# Screening crystals of two elements for a target density

Out of 10 crystals of two elements, the goal is one with a density of 1.795 g/cm³, within 0.400 g/cm³. Candidates are calculated one after another with PBE in VASP 6.6.1. The mean atomic mass is already known for every candidate, as listed below.

```
candidate     structure  mean atomic mass (u)
Cd2Te            P4/mmm                 117.5
MoSi7            P4/mmm                  36.6
LiH2               I4/m                   3.0
MgS                C2/m                  28.2
TaBe              Fd-3m                  95.0
BP                 I4cm                  20.9
SbS4              P-43m                  50.0
Be2Se      antifluorite                  32.3
OsTe               Immm                 158.9
LiSn2       cubic Laves                  81.5
```

Looking at earlier results for crystals of two elements, the ones with a higher mean atomic mass mostly show a higher density, so the mean atomic mass serves as a guide in the choice. The calculation for OsTe, the first candidate, gives 12.929 g/cm³. That is too high, so the next candidate should have a lower mean atomic mass: MgS, with 28.2 u. It gives 1.952 g/cm³. So this crystal is the one, found after two runs.